### Screening crystals that contain scandium by density

I look for a density of 3.696 g/cm³, within 0.090 g/cm³, among 8 crystals that contain scandium. The calculations are done with SevenNet-l3i5 in SevenNet, one crystal at a time. The table below lists the mean atomic mass of each candidate, which is already known.

| candidate | structure | mean atomic mass (u) |
|---|---|---|
| Sc2CoSiN4 | P-6m2 | 29.12 |
| YScIn2N4 | P-1 | 52.44 |
| ScGaCu2O4 | P-6m2 | 38.22 |
| ScGaInN3 | Cm | 45.25 |
| Sr2ScVO6 | I4/m | 36.71 |
| KScTi2O6 | Amm2 | 27.58 |
| ScAlBi2O6 | P4/mmm | 58.59 |
| Ba2ScSnO6 | Fm-3m | 53.43 |

Earlier results tell me that, for crystals that contain scandium, the density mostly follows the mean atomic mass. This guides which candidate I try next.

To begin, I calculate YScIn2N4 and obtain a density of 6.633 g/cm³.

Too high, then. I move to KScTi2O6, whose mean atomic mass is lower at 27.58 u, and get 3.706 g/cm³.

That meets the target 3.696 g/cm³ within the tolerance, so the search ends with this crystal.